## ZrRuBi (P-62m): finding the pressure that gives a target mean nearest-neighbour distance

This section finds the pressure that gives ZrRuBi (P-62m) a mean nearest-neighbour distance of 2.750 Å, within 0.002 Å. All runs used PBEsol as implemented in VASP. Only 0, 2, 4, 6 and 8 GPa are available as settings for the runs.

Starting at 0 GPa, we obtain 2.782 Å. It is known that pressure usually brings the atoms closer together. The result so far was too high, so the next setting was 4 GPa. This gave 2.760 Å. The linear estimate is 5.8 GPa. The nearest setting we can use is 6 GPa. It gives 2.750 Å. The search stops here, since the result matches 2.750 Å within the tolerance.

The table below lists all runs in the order in which they were made.

```
pressure (GPa)  mean nearest-neighbour distance (Å)
0                                             2.782
4                                             2.760
6                                             2.750
```